### Screening sheets that contain antimony for a given ionisation energy

The task is to find, among 11 sheets that contain antimony, one whose ionisation energy is 6.06 eV to within 0.07 eV. Each candidate is calculated in turn with LDA in VASP. Keep in mind that the structures were not relaxed with the same method: the relaxation was done with PBEsol. The table below lists the band gap of each candidate, taken from earlier calculations.

| candidate | band gap (eV) |
|---|---|
| LiSbBr4 | 1.94 |
| AgSbBr4 | 1.27 |
| RhSbS4 | 0.20 |
| ZnBiSbTe4 | 0.32 |
| CuSbBr4 | 0.57 |
| NaSbBr4 | 1.92 |
| SbCl3 | 2.72 |
| CdBiSbTe4 | 0.56 |
| BiSbS3 | 0.64 |
| BiSbSe3 | 0.53 |
| BiSbTe2Se | 0.62 |

We can use what is known about sheets that contain antimony. In earlier results, those with a larger band gap mostly had a higher ionisation energy, and we choose the next candidate accordingly.

Our first calculation is for BiSbSe3, with a result of 5.76 eV. Since we are below the target, we move to a larger band gap. The candidate is BiSbS3 (0.64 eV), and it gives 6.08 eV. So this crystal fits the target within the tolerance, and we stop here.